# A crystal with a specified formation energy from among crystals that contain strontium

Among 12 crystals that contain strontium, we searched for one with a formation energy of -0.4790 eV/atom, within 0.1000 eV/atom, calculating one candidate at a time with VASP 6.6.1 at the PBE level. The following table collects the mean nearest-neighbour distances of the candidates, which are known from earlier calculations.

| candidate | structure | mean nearest-neighbour distance (Å) |
|---|---|---|
| SrAuSi3 | I4mm | 2.688 |
| Sr2HfTiO6 | P4/mmm | 2.153 |
| Sr7CaIn2Bi2 | Fmm2 | 3.401 |
| SrCaSi | Pnma | 3.120 |
| SrZrIn3Sn3 | P4mm | 3.228 |
| SrAg2Si2 | I4/mmm | 2.663 |
| Sr2ZrRuO6 | P4/mcc | 2.146 |
| Sr2MgTeO6 | Fm-3m | 2.131 |
| SrTi2SnO6 | Amm2 | 1.981 |
| SrLi2Ta2Se7 | I4/mmm | 2.627 |
| CsSrI2Cl | Pm | 3.197 |
| SrLiNb2O6 | Cmmm | 2.128 |

Among crystals that contain strontium, a larger mean nearest-neighbour distance has mostly gone with a higher formation energy in earlier results, and the choice of candidates is guided by this.

A first calculation for SrTi2SnO6 gives -2.7542 eV/atom. As the result is too low, SrCaSi was taken next because of its larger mean nearest-neighbour distance, 3.120 Å, and it gives -0.4517 eV/atom. Since this lies within the tolerance, this crystal is the one that was looked for, and two runs were needed in all.